A longitudinal speed of sound of 4.423 km/s, within 0.100 km/s, is the target of this search among 12 crystals that contain strontium. For each candidate, the longitudinal speed of sound is obtained from a separate PBEsol calculation in Quantum ESPRESSO 7.5. For each candidate, the mean nearest-neighbour distance obtained in earlier calculations is shown below.

| candidate | structure | mean nearest-neighbour distance (Å) |
|---|---|---|
| SrCl2 | fluorite | 2.990 |
| SrZnAsF | P4/nmm | 2.508 |
| SrCdO2 | P4/mmm | 2.301 |
| SrSb2O6 | P-31m | 2.069 |
| SrZrO3 | cubic perovskite | 2.236 |
| SrCaF4 | P4/mmm | 2.396 |
| BaSrNbAlO6 | F-43m | 2.114 |
| KSr2AsBr2 | P-6m2 | 3.166 |
| SrSe | rock salt | 3.098 |
| NaSrSb | half-Heusler | 3.274 |
| BaSr2O3 | P-3m1 | 2.607 |
| SrCu2Se2 | I4/mmm | 2.625 |

In earlier results for crystals that contain strontium, the longitudinal speed of sound is mostly lower when the mean nearest-neighbour distance is larger. The selection of candidates is based on this.

The calculation of SrCl2 is carried out first and gives 4.267 km/s. The last result falls short of the target. A candidate with a smaller mean nearest-neighbour distance is therefore calculated: SrCu2Se2 (2.625 Å), which yields 3.983 km/s. The result for SrCu2Se2 moved away from the target, contrary to the rule of thumb, which shows that the mean nearest-neighbour distance is not the only factor. The search is continued. A smaller mean nearest-neighbour distance is sought in the next candidate because the last result lies below the target. This leads to SrZnAsF, with 2.508 Å, which gives 4.371 km/s. The search ends here, since this crystal reaches the target of 4.423 km/s within the tolerance after three runs.